## The formation energy of crystals of three elements and the search for a specified value

The question addressed is which of 11 crystals of three elements reaches a formation energy of -0.32 eV/atom, within 0.07 eV/atom. The formation energy is obtained candidate by candidate from MACE-MPA-0 calculations in MACE.

The mean nearest-neighbour distance of each candidate is known from earlier calculations and is listed below.

| candidate | structure | mean nearest-neighbour distance (Å) |
|---|---|---|
| MgZn2O3 | I-4m2 | 2.00 |
| ZrTa3Si4 | Cmc2_1 | 2.51 |
| Co3NiSi2 | Pm | 2.31 |
| Li2SO4 | Cmcm | 1.65 |
| Zn8Se3S5 | P3m1 | 2.39 |
| GeSnO4 | Cmmm | 1.95 |
| AlGe2Sn | Pmm2 | 2.75 |
| Sc2TeO2 | I4/mmm | 2.33 |
| Al3NiPt4 | P3m1 | 2.53 |
| Ge3PbTe4 | Cmmm | 3.03 |
| Ni2AgTe4 | spinel | 2.63 |

In earlier results for crystals of three elements, the crystals with a larger mean nearest-neighbour distance mostly also have a higher formation energy. The search makes use of this.

The first candidate is GeSnO4, with a calculated formation energy of -1.76 eV/atom. This is too low, so a crystal with a larger mean nearest-neighbour distance is taken next. The choice is Al3NiPt4, with a mean nearest-neighbour distance of 2.53 Å, and it gives -0.62 eV/atom. A linear estimate from the last two results places the target near a mean nearest-neighbour distance of 2.68 Å. The nearest remaining candidate is Ni2AgTe4, with 2.63 Å, which yields -0.17 eV/atom. On the basis of the results so far and the rule that guided the search, the wanted crystal should have a mean nearest-neighbour distance between 2.53 Å and 2.63 Å. None of the remaining untried candidates lies in that range, so the search ends here without a match. The closest result was that of Ni2AgTe4, with -0.17 eV/atom.